This search looked for the pressure that brought the lattice parameter b of AlGa3B2N6 (Cm) to 2.973 Å, within 0.003 Å, using MACE-MPA-0 calculations in MACE. Runs were possible only at 0, 2.5, 5 and 10 GPa.

The first calculation was done at 0 GPa and gave 3.007 Å.

The last value was too high. The next setting, 2.5 GPa, was taken from the side indicated by the fact that pressure usually shortens the lattice parameters, and the run gave 2.991 Å.

A straight line through the last two runs reached the target at about 5.3 GPa. The nearest available setting was 5 GPa, which gave 2.975 Å.

The result matched the target of 2.973 Å within the tolerance, and no further runs were made.